# Identifying one of the crystals of four elements with a specified band gap

Of 8 crystals of four elements, the one whose band gap equals 0.539 eV to within 0.030 eV is to be identified. Calculations are done singly, with HSE06 using PySCF. The crystal structures were relaxed beforehand with rev-vdW-DF2.

The mean atomic mass is already known for every candidate and is listed below.

| candidate | mean atomic mass (u) |
|---|---|
| SnPb2TeSe2 (P3m1) | 136.44 |
| Sn2Pb2Se3S (Pm) | 115.10 |
| Ge3SnTe2S2 (Pm) | 81.99 |
| Ge2Sn2Se3S (Pm) | 81.46 |
| SnPbSeS (Pm) | 109.24 |
| GeSnSeS (Pmc2_1) | 75.59 |
| Ge3SnTeSe3 (Pm) | 87.64 |
| Ge2Sn2TeSe3 (Pm) | 93.40 |

The choice is guided by a trend seen in earlier results for crystals of four elements: where the mean atomic mass is higher, the band gap is mostly smaller.

1. First, GeSnSeS was calculated, giving 1.309 eV.
2. Too high. Following the rule of thumb, SnPb2TeSe2 was chosen next for its higher mean atomic mass of 136.44 u, and it gave 0.439 eV.
3. The value lies below the target. The next calculation was for Sn2Pb2Se3S, which has a lower mean atomic mass (115.10 u), and the result was 0.813 eV.

The search ends here without a match. On the results so far and the rule that guided the search, the wanted crystal should have a mean atomic mass between 115.10 u and 136.44 u, yet none of the untried candidates falls in that range. The closest result was that of SnPb2TeSe2, at 0.439 eV.